Which of 8 crystals that contain iron has a formation energy of −1.057 eV/atom, within 0.040 eV/atom? We calculate the formation energy one candidate at a time with PBEsol in VASP.

Earlier calculations give the following values of mean nearest-neighbour distance for the candidates:

<table>
<tr><th>candidate</th><th>mean nearest-neighbour distance (Å)</th></tr>
<tr><td>GaFe (P2_13)</td><td>2.38</td></tr>
<tr><td>FeRuBi2O6 (Cm)</td><td>2.02</td></tr>
<tr><td>Fe2Co3Ni6Pt (Pm)</td><td>2.44</td></tr>
<tr><td>Fe3Ge2Pb (P6/mmm)</td><td>2.47</td></tr>
<tr><td>NaHf2FeO6 (Amm2)</td><td>2.01</td></tr>
<tr><td>FeNi (Fd-3m)</td><td>2.48</td></tr>
<tr><td>FeCo2Pt (P-6m2)</td><td>2.48</td></tr>
<tr><td>CaHfFe4 (F-43m)</td><td>2.59</td></tr>
</table>

We choose candidates with one rule in mind: in earlier results for crystals that contain iron, those with a larger mean nearest-neighbour distance mostly had a higher formation energy.

The first candidate is CaHfFe4, with a formation energy of 0.017 eV/atom.

The value is above the target. A smaller mean nearest-neighbour distance is therefore sought, and GaFe (2.38 Å) is calculated next, giving −0.125 eV/atom.

The last value is too high. A smaller mean nearest-neighbour distance points to FeRuBi2O6, at 2.02 Å, which gives −1.080 eV/atom.

That matches the target within the tolerance. This crystal is the one we were looking for.